## Picking out one of the films that contain aluminium by its ionisation energy

The task here is to pick out, from 8 films that contain aluminium, one with an ionisation energy of 5.98 eV to within 0.03 eV. The ionisation energy is calculated one crystal after another, using LDA in GPAW 26.7.0. Before these calculations, the structures had been relaxed with HSE06. Earlier calculations give the band gap of every candidate, listed below.

| candidate | crystal structure | film | band gap (eV) |
|---|---|---|---|
| AlBPN(11-20) | P3m1 | 7.9 Å | 1.8 |
| SrAlGaSe4(101) | P4/nbm | 12.0 Å | 1.8 |
| InAlN2(100) | Pna2_1 | 8.6 Å | 1.1 |
| AlGa2As2P(010) | Imm2 | 5.9 Å | 0.4 |
| ZnAlPS(11-20) | R3m | 13.4 Å | 1.8 |
| AlSiP3(001) | Pnma | 6.1 Å | 1.1 |
| CaAl2O4(010) | P2_1/m | 9.4 Å | 4.0 |
| ZnAlSbTe(11-20) | R3m | 6.5 Å | 0.7 |

Past results on films that contain aluminium point one way. A larger band gap usually comes with a higher ionisation energy, and that helps decide what to try.

Candidate 1 is AlGa2As2P(010), with an ionisation energy of 5.62 eV.

Too low. Going to a larger band gap, I picked SrAlGaSe4(101) (1.8 eV), which gives 5.97 eV.

That is the one. Finished after two runs.